Searching among crystals of four elements for a chosen band gap

Which of 10 crystals of four elements reaches a band gap of 1.3 eV, within 0.2 eV? We compute candidates one by one using PBEsol+D3(BJ) in GPAW. Before these calculations, another method, PBE, relaxes the crystal structures. Each candidate comes with a known mean atomic mass, as follows:

```
candidate,structure,mean atomic mass (u)
Mg3Hg3As2P,P-6,95.06
Ga3InSbP3,Pmm2,67.33
CsAsH2O4,P2_1/m,34.23
CaZnCd2O4,Pm,49.28
RbNaAu6S4,Cm,118.21
Ba2ZnB6O12,R-3,28.42
Ga2InSb2As,P3m1,95.45
InAuTeSe,R3m,129.59
Ga2Ag2TeS3,C2,72.37
Mg2SiSnO6,Cm,29.14
```

Among crystals of four elements, a higher mean atomic mass mostly goes with a smaller band gap, according to earlier results. The search uses this to pick candidates.

1. We start with Mg3Hg3As2P and get 0.0 eV.
2. We need a higher value and turn to Ga3InSbP3, with a lower mean atomic mass of 67.33 u. It returns 0.0 eV.
3. The result lies below the target. Next is CsAsH2O4, whose mean atomic mass is lower (34.23 u), and it yields 3.8 eV.
4. A straight line through the last two results puts the target at a mean atomic mass of about 56.01 u. Of the candidates left, CaZnCd2O4 comes nearest (49.28 u) and gives 0.6 eV.

The search ends with no match after four runs. Judging by the results and the guiding rule, the wanted mean atomic mass lies between 34.23 u and 49.28 u, but the untried candidates offer nothing there. The best result remains 0.6 eV for CaZnCd2O4.